# Candidates for a target volume per atom among crystals of space group Imm2

The search covers 11 crystals of space group Imm2. Target: a volume per atom of 26.895 Å³, tolerance 0.600 Å³. Each candidate is calculated separately with LDA in CP2K.

The mean atomic mass of each candidate is already known and is listed below.

```
candidate	mean atomic mass (u)
Al2InSbAs2	73.4
AlIn4AsP4	68.5
Ga2InP3	57.9
Al3BiAsP	66.0
In2Sb2Te3Se3	109.3
In3BiAsP	109.9
AlGaInN3	42.3
VCrP2	41.2
Si3C2	21.7
Ga3BiAsP	87.3
Mg2Cu3O5	31.9
```

Guide for crystals of space group Imm2: a higher mean atomic mass mostly means a larger volume per atom, according to earlier results.

Candidate 1: AlIn4AsP4. Result: 24.328 Å³. The last value is too low. Moving to a higher mean atomic mass, the next candidate is Al2InSbAs2, with 73.4 u. It gives 25.757 Å³. Since the value falls short of the target, Ga3BiAsP is chosen next for its higher mean atomic mass of 87.3 u. Result: 23.840 Å³. Against the rule of thumb, Ga3BiAsP moved the result away from the target. The mean atomic mass does not determine the outcome alone. The search goes on. To raise the value, a crystal with a higher mean atomic mass is taken: In2Sb2Te3Se3, at 109.3 u. Its result is 27.074 Å³. This crystal meets the target of 26.895 Å³ within tolerance. The search ends after four runs.